We calculate the band gap of 9 crystals of space group P2_1/m one by one with HSE06@PBE in GPAW until one reaches 1.39 eV within 0.20 eV. The calculations start from crystal structures relaxed with PBEsol.

The mean atomic mass of each candidate is already known and appears in the following table.

```
candidate  mean atomic mass (u)
RbClO3                       34
KHS                          24
MgSn3O4                      56
NaHS                         19
PbSeO3                       67
RbHS                         40
CsPH2O4                      29
SrSO3                        34
MgCd3S4                      61
```

The choice follows a trend from earlier results for crystals of space group P2_1/m: where the mean atomic mass is higher, the band gap is mostly smaller. We begin with RbHS, which gives 4.25 eV. The value exceeds the target, so we move to MgCd3S4, whose mean atomic mass of 61 u is higher. It gives 1.50 eV. With this value within the tolerance, the search has found its crystal after two runs.